**Tuning the lattice parameter a of Al2In4As3N3 (P3m1) by pressure**

I now ask what pressure brings the lattice parameter a of Al2In4As3N3 (P3m1) to 3.731 Å, allowing a tolerance of 0.005 Å. To find out, I carried out a series of PBEsol calculations in VASP 6.6.1. The available data are limited to the settings 0, 1.5, 3 and 6 GPa.

At 0 GPa, the starting point, the result is 3.766 Å. It is known that pressure usually shortens the lattice parameters. With the current value too high, this points me towards 1.5 GPa, where the result is 3.741 Å.

The direction was right, the distance too small. Going on to 3 GPa, I find 3.717 Å. No setting meets the tolerance. The target of 3.731 Å lies between the results for 1.5 GPa and 3 GPa, two neighbouring settings, but neither comes close enough. The nearer of the two is 1.5 GPa, with 3.741 Å, and a straight line between the two results reaches the target at about 2.1 GPa.